This section finds the biaxial strain in the (010) plane at which Si3GeO8 (P2/m) has a density of 4.740 g/cm³, within 0.010 g/cm³. The runs use PBEsol in VASP. The calculations cover only the settings -2, -1, 0, +1 and +2 %.

A first run is made at 0 %. The result is 4.782 g/cm³.
The result so far is too high. Since stretching a crystal usually lowers its density, the next setting is +1 %. It gives 4.713 g/cm³.
The search ends without a match. 0 % and +1 % are adjacent settings, and their results bracket 4.740 g/cm³. Neither is close enough. +1 % comes closest, at 4.713 g/cm³. Between the two, a straight line crosses 4.740 g/cm³ at about +0.6 %.